Target: an elastic constant C13 of 184 GPa, within 4 GPa, among 9 crystals that contain boron. Each candidate is calculated separately with PET-OMAD-S in UPET 0.3.1. For each candidate, the formation energy from earlier calculations is as follows.

\begin{tabular}{lrr}
\hline
candidate & structure & formation energy (eV/atom) \\
\hline
In4B2Sb3P3 & P3m1 & 0.115 \\
Ga3B2Sb2P3 & R3m & 0.020 \\
B3AsN2 & I-4m2 & -0.336 \\
B2PN & P-4m2 & -0.382 \\
GaCuBTe4 & I-4 & 0.015 \\
VB2 & P6/mmm & -0.796 \\
MoB & I4\_1/amd & -0.557 \\
AlB2 & P6/mmm & -0.039 \\
GaB2P3 & I-4m2 & -0.259 \\
\hline
\end{tabular}

Trend for crystals that contain boron from earlier results: higher formation energy, mostly lower elastic constant C13. The search follows this trend.

First, Ga3B2Sb2P3 is calculated, giving 48 GPa. The result is too low. MoB, with a lower formation energy of −0.557 eV/atom, follows and gives 182 GPa. With a deviation from 184 GPa inside the tolerance, this crystal is the one sought.